### What biaxial strain in the (110) plane gives InSb (zinc blende) the volume per atom we want?

The question here is which biaxial strain in the (110) plane brings the volume per atom of InSb (zinc blende) to 33.983 Å³, within 0.060 Å³. We answer it with LDA+SOC calculations in the unnamed code. Only -1, 0, +1 and +2 % are available as settings for the runs.

We start at 0 % and get 33.549 Å³.

Physics gives a clear hint here, since stretching a crystal usually gives it more volume. As the value so far is too low, the next step is +2 %, which yields 34.423 Å³.

A straight line through the last two runs reaches the target at about +1.0 %. The nearest available setting is +1 %, which gives 33.972 Å³.

That is close enough, and the search ends.